At what strain along [001] under uniaxial stress does NbMnC (Pnc2) reach a volume per atom of 11.80 Å³, within 0.01 Å³? I addressed this with a series of PBEsol calculations in the unnamed plane-wave code. Calculations can be carried out only at the following settings: 0, +1.2, +2.4 and +3.6 %.

My first run used 0 % and gave a value of 11.60 Å³.

The value obtained so far was too low. Since stretching a crystal usually gives it more volume, I chose +2.4 % as the next setting, which gave 11.75 Å³.

A linear estimate from the last two runs places the target near +3.2 %. I therefore ran at +3.6 %, the closest setting available, and obtained 11.82 Å³.

For the adjacent settings +2.4 % and +3.6 %, the results enclose 11.80 Å³ but remain outside the tolerance. I found the closest agreement for +3.6 %, with 11.82 Å³. Linear interpolation between +2.4 % and +3.6 % suggests that the target corresponds to about +3.3 %.